Among crystals of space group P3m1 that contain tin, one crystal with the wanted mean nearest-neighbour distance

Among 13 crystals of space group P3m1 that contain tin, the search is for a crystal with a mean nearest-neighbour distance of 2.57 Å, allowing 0.04 Å. Each candidate's mean nearest-neighbour distance is computed in turn with PBE in VASP 6.6.1.

The mean atomic mass is already known for each candidate and is listed in the following table.

| candidate | mean atomic mass (u) |
|---|---|
| Cd3Sn3Se5S | 93 |
| TaGe3Sn4 | 109 |
| In2Cu2Au3SnBi | 142 |
| CdSnSbN | 92 |
| Ti3SnO8 | 33 |
| Ge4SnPb3 | 129 |
| VSnBC | 48 |
| SnC | 65 |
| Ge5Sn3 | 90 |
| Si2GeSnO8 | 31 |
| Sn5C | 101 |
| Si3Ge7Sn2 | 69 |
| CoCu2AuSn4 | 107 |

For crystals of space group P3m1 that contain tin, earlier work suggests a general tendency: where the mean atomic mass is higher, the mean nearest-neighbour distance is mostly larger as well. The search makes use of this.

For TaGe3Sn4, the first crystal examined, the result is 2.65 Å. Too high, then. Moving to a lower mean atomic mass leads to CoCu2AuSn4 (107 u), for which the calculation returns 2.63 Å. With the value above the target, Cd3Sn3Se5S is chosen for its lower mean atomic mass of 93 u. Its result is 2.73 Å. Despite its mean atomic mass, Cd3Sn3Se5S leaves the value further from the target than before. The guide is imperfect, and the search goes on from here. With the value above the target, Si3Ge7Sn2 is chosen for its lower mean atomic mass of 69 u. Its result is 2.48 Å. The target should lie near a mean atomic mass of 78 u, by a straight line through the last two results. Ge5Sn3 has 90 u, the nearest value left. The calculation gives 2.58 Å. Ge5Sn3, with 2.58 Å, is the crystal sought, found after five runs.